The aim is to find the pressure that gives AlCo2CuO4 (C2/m) a lattice parameter b of 2.858 Å, to within 0.004 Å. Runs with PBE in VASP settle the question. Runs are available only at the following settings: 0, 3, 6 and 12 GPa.

At 0 GPa, the starting point, the result is 2.880 Å.

So far the result is too high. It is known that pressure usually shortens the lattice parameters, which points the search toward 3 GPa. That run gives 2.859 Å.

This result is close enough to the target of 2.858 Å, and the search stops after two runs.